This section describes a search among 12 crystals that contain sulfur for an elastic constant C44 of 8 GPa (tolerance 1 GPa). Candidates were calculated sequentially with LDA in the unnamed plane-wave code.

For reference, the values of volume per atom obtained in earlier calculations are summarised below for all candidates.

| candidate | volume per atom (Å³) |
|---|---|
| Zn5CdS5O (P3m1) | 18.09 |
| SrNbSbS6 (P312) | 24.06 |
| Cd6TeSe3S2 (P3m1) | 26.89 |
| Sn2SeS3 (R-3m) | 23.19 |
| Cs2RbTaS8 (I-42m) | 26.52 |
| InPS4 (I-4) | 22.58 |
| GaInSeS (R3m) | 24.04 |
| Hg6TeSe3S2 (P3m1) | 27.58 |
| LiBiSO (P4/nmm) | 15.57 |
| Zn5CdS6 (P3m1) | 19.39 |
| NbPbS2 (P6_3/mmc) | 20.85 |
| Zn6TeSe3S2 (P3m1) | 21.40 |

Among crystals that contain sulfur, a larger volume per atom has in earlier results mostly gone with a lower elastic constant C44. The selection of candidates was guided accordingly.

The first candidate is Zn5CdS5O, for which the elastic constant C44 comes out at 25 GPa.

This is too high, so a crystal with a larger volume per atom was chosen next: SrNbSbS6, with a volume per atom of 24.06 Å³. It gives 15 GPa.

Since the result is too high, a candidate with a larger volume per atom was selected, namely Cs2RbTaS8 (26.52 Å³), which gives 7 GPa.

This crystal meets the requirement, and no further candidates were examined.